At which share of Sn replaced by Ti does the maximum zone-centre vibration frequency of SnO2 (rutile) reach 795 cm⁻¹, within 3 cm⁻¹? Calculations with PBEsol in the unnamed plane-wave code answer this. Runs are possible only at 0, 25, 50, 75 and 100 %.

A first run at 50 % yields 756 cm⁻¹. The value is too low. With only one run the direction is unknown, so the next run probes 0 % and gives 733 cm⁻¹. Wrong direction. Switching to the other side, the run at 75 % gives 775 cm⁻¹. Not far enough yet. The run at 100 %, further in the same direction, gives 795 cm⁻¹. This meets the target 795 cm⁻¹ within the tolerance. The search ends here, after four runs.

The complete list of runs, in chronological order, is as follows.

```
share replaced (%)  max. vibration at Γ (cm⁻¹)
50                                         756
0                                          733
75                                         775
100                                        795
```